Identifying a crystal with a required formation energy among crystals of space group C2

We sought, among 10 crystals of space group C2, a crystal with a formation energy of -3.0184 eV/atom, within 0.0900 eV/atom. The formation energy was calculated for one candidate at a time with PBEsol in VASP.

For reference, the values of volume per atom obtained in earlier calculations are summarised below for all candidates.

```
candidate    volume per atom (Å³)
In3Cu5O4                    16.15
KCrSb2S7                    27.55
Ti2WSi5Ge                   13.86
WSnO5                       11.93
Al8Cu3Rh                    14.69
VZnAs                       14.10
Cu2SeO                      14.70
Y2Sc2GaInN6                 12.31
Sc3InSi4O14                 11.65
Na3LiAl4O8                  12.15
```

For crystals of space group C2, earlier calculations indicate that the formation energy is mostly higher where the volume per atom is larger. This relation informed the order in which candidates were examined. For WSnO5, taken first, the result is -1.9177 eV/atom. The value lies above the target. The next candidate, Sc3InSi4O14, has a smaller volume per atom of 11.65 Å³ and yields -3.0400 eV/atom. Its value matches the target of -3.0184 eV/atom within the tolerance, so this is the crystal being looked for.